**Screening crystals of space group P-3m1 by elastic constant C13**

Goal: an elastic constant C13 of 172 GPa, to within 7 GPa. The candidates are 9 crystals of space group P-3m1. SevenNet-l3i5 calculations in SevenNet are run for one at a time.

The volume per atom of every candidate is known from earlier calculations. Here they are.

| candidate | volume per atom (Å³) |
|---|---|
| Hf2NbO6 | 10.838 |
| Ag8OF3 | 15.512 |
| CaMg2Bi2 | 30.811 |
| TaNbC2 | 11.980 |
| W2MoO9 | 14.364 |
| Rb2ZnCoCl6 | 26.585 |
| HfTaC2 | 12.539 |
| WMoN2 | 10.296 |
| Ni5CuSn6 | 17.564 |

We can use a trend here. Earlier results for crystals of space group P-3m1 show that the elastic constant C13 is mostly lower where the volume per atom is larger. This points to the next candidate. First up: Ni5CuSn6, with an elastic constant C13 of 82 GPa. Too low. We move to a smaller volume per atom and pick WMoN2 (10.296 Å³). The result is 211 GPa. A straight line through the last two results puts the target at a volume per atom of about 12.493 Å³. Of those left, HfTaC2 comes nearest, at 12.539 Å³. It gives 150 GPa. Linear estimate: volume per atom near 11.730 Å³. Of the remaining crystals, TaNbC2 is closest (11.980 Å³). The calculation gives 174 GPa. This is within the tolerance. It is the crystal we were looking for.